# Pressure needed to reach a target mean nearest-neighbour distance in Si5Ge2Sn (P3m1)

Using PET-OMat-S in UPET 0.3.1, we determine at which pressure the mean nearest-neighbour distance of Si5Ge2Sn (P3m1) comes to 2.39 Å, within 0.01 Å. For this question, results exist at 0, 2, 4 and 6 GPa only.

Run one is made at 0 GPa. It gives 2.43 Å. Because pressure usually brings the atoms closer together, a result that is too high tells us which side to search on. The next run uses 4 GPa and gives 2.39 Å. The value is within the tolerance, which completes the search after two runs.